**Which of the films that contain manganese has the wanted ionisation energy**

Among 10 films that contain manganese, which has an ionisation energy of 6.4 eV? We accept a deviation of 0.1 eV. The ionisation energy comes from PBEsol calculations in VASP 6.6.1, one candidate at a time. From earlier calculations, the candidates have these mean nearest-neighbour distances:

\begin{tabular}{lrrr}
\hline
candidate & crystal structure & film & mean nearest-neighbour distance (Å) \\
\hline
MnTe(11-20) & wurtzite & 4.4 Å & 2.66 \\
MnCdTe2(11-20) & P3m1 & 4.5 Å & 2.67 \\
KMnCuS2(100) & I-4m2 & 7.8 Å & 2.48 \\
Sr3Mn2O5(001) & – & 13 Å, Mn at the surface & 2.27 \\
Li2MnO2(0001) & P-3m1 & 5.2 Å & 1.99 \\
NbMnO4(100) & I-4m2 & 3.9 Å & 1.85 \\
MnSbS2Br(010) & C2/m & 3.8 Å & 2.44 \\
MnZnTe2(11-20) & R3m & 6.5 Å & 2.61 \\
MnO2(001) & Pnma & 9.3 Å & 1.85 \\
MnWO4(001) & P2/c & 7.5 Å & 1.86 \\
\hline
\end{tabular}

Earlier results for films that contain manganese link the two properties: a larger mean nearest-neighbour distance usually means a lower ionisation energy. We use this to choose.

Starting with MnWO4(001), we obtain 5.3 eV.

The value is too low. Next comes NbMnO4(100), whose mean nearest-neighbour distance is smaller, at 1.85 Å. It gives 6.4 eV.

The target was 6.4 eV, and this crystal meets it. We stop after two runs.